A target formation energy among crystals that contain indium

The aim was to find, among 15 crystals that contain indium, one whose formation energy is −1.92 eV/atom to within 0.08 eV/atom, calculating candidates one after another with PBEsol in SIESTA 5.4.2.

Earlier calculations give the volume per atom of each candidate, listed below.

| candidate | volume per atom (Å³) |
|---|---|
| In6BAs2P5 (I4mm) | 20.8 |
| ScInSn (half-Heusler) | 26.7 |
| In4Ni3Cu2Ag2Pd5 (Cm) | 15.0 |
| InAg9Sn2 (P2) | 18.4 |
| AlGaIn2Se4 (Pm) | 24.1 |
| InCuO2 (R-3m) | 13.9 |
| InAs (wurtzite) | 28.7 |
| AlIn5Sb4P2 (P3m1) | 31.0 |
| AlIn (rock salt) | 23.5 |
| InAu4Bi (R3) | 20.4 |
| TaNbIn2O8 (P2) | 12.2 |
| Li4InAgSn2 (R-3m) | 17.7 |
| InCuSO (R3m) | 14.5 |
| Ga3InSb4 (Pmm2) | 30.6 |
| YSc4InN6 (C2/m) | 12.0 |

In earlier results for crystals that contain indium, the formation energy was mostly higher where the volume per atom was larger. The search uses this as a guide.

We started with In6BAs2P5, which gives 0.09 eV/atom. This is too high, so we turned to a crystal with a smaller volume per atom: YSc4InN6, whose volume per atom is 12.0 Å³, gives −1.88 eV/atom. The result falls within the tolerance, so this is the crystal the search was looking for.